Adjusting pressure to reach a chosen longitudinal speed of sound in Al2Ru (Fddd)

Here the pressure is varied until the calculated longitudinal speed of sound of Al2Ru (Fddd) lies within 0.02 km/s of 7.39 km/s. All runs use PBEsol in Quantum ESPRESSO. No runs can be made between the listed settings, which are 0, 2, 4 and 8 GPa.

A first calculation at 8 GPa yields 7.62 km/s. With the starting setting at the edge of what is available and its result above the target, the search can only proceed in one direction. It moves to 4 GPa, where the calculation returns 7.43 km/s.

Continuing in the same direction, which proved correct but insufficient, the run at 2 GPa yields 7.33 km/s. No available setting meets the tolerance. The target of 7.39 km/s lies between the results of the neighbouring settings 2 GPa and 4 GPa, but both miss it by too much. Of the two, 4 GPa comes closest with 7.43 km/s, and linear interpolation places the target at roughly 3.2 GPa.